**Finding the biaxial strain in the (001) plane that gives Al8Cu3Ir (C222) a chosen density**

For Al8Cu3Ir (C222), the task is to find the biaxial strain in the (001) plane at which the density equals 5.277 g/cm³ to within 0.009 g/cm³. The runs below are MACE-MPA-0 calculations done in MACE. Calculations are available at 0, +1, +2 and +3 % and at no other settings.

A first calculation at 0 % yields 5.456 g/cm³. To correct a value that is too high, we use the fact that stretching a crystal usually lowers its density. This leads to +1 %, and the run gives 5.395 g/cm³.

A linear estimate from the last two runs puts the target near +2.9 %. The nearest setting we can use is +3 %. It gives 5.280 g/cm³. With this result close enough to 5.277 g/cm³, the search ends after three runs.